Which pressure gives Na3Y3Se5S (Cm) a lattice parameter a of 6.9720 Å, within 0.0090 Å? We address this with CHGNet 0.3.0 calculations in the chgnet package. Calculations are available only at 0, 1, 2 and 4 GPa.

We start at 0 GPa. This gives 7.1412 Å. The result to date is too high. The next step follows from the fact that pressure usually shortens the lattice parameters. Setting 1 GPa gives 7.0858 Å. The last two runs define a straight line. This line meets the target at about 3.1 GPa. We use 4 GPa, the nearest available setting, and obtain 6.9659 Å. It matches 6.9720 Å within the tolerance. The search ends after three runs.